# Screening crystals of space group Amm2 for a target maximum zone-centre phonon frequency without LO shift

Which of 13 crystals of space group Amm2 has a maximum zone-centre phonon frequency without LO shift of 397 cm⁻¹, within 20 cm⁻¹? The maximum zone-centre phonon frequency without LO shift is calculated with PET-OMAD-S in UPET, one candidate at a time.

Known values of the mean nearest-neighbour distance, from earlier calculations, for each candidate:

```
candidate    mean nearest-neighbour distance (Å)
Ga4Sb3As                                    2.56
RbBC7                                       1.62
In4Sb3As                                    2.73
La2AlSi                                     2.86
V2Si3Ge                                     2.54
Sr2Zr2P3Cl3                                 2.63
TiTaNbN3                                    2.17
NaAuCl2                                     2.63
La2InSi                                     2.96
ZrHf3CN3                                    2.25
NbWSi3Ge                                    2.65
Cu3AgPt2                                    2.61
Al4Sb3As                                    2.57
```

Earlier results for crystals of space group Amm2 show that those with a larger mean nearest-neighbour distance mostly have a lower maximum zone-centre phonon frequency without LO shift. This guides the choice.

The first candidate is TiTaNbN3, and its maximum zone-centre phonon frequency without LO shift comes out as 571 cm⁻¹.

Above target, so the search moves to a larger mean nearest-neighbour distance: ZrHf3CN3 at 2.25 Å gives 640 cm⁻¹.

Against expectation, ZrHf3CN3 lands further from the target. Clearly mean nearest-neighbour distance alone does not decide, and the search continues. Since the result exceeds the target, V2Si3Ge follows, with a larger mean nearest-neighbour distance of 2.54 Å, and yields 383 cm⁻¹.

The search ends here, after three runs: this crystal meets the target, 397 cm⁻¹.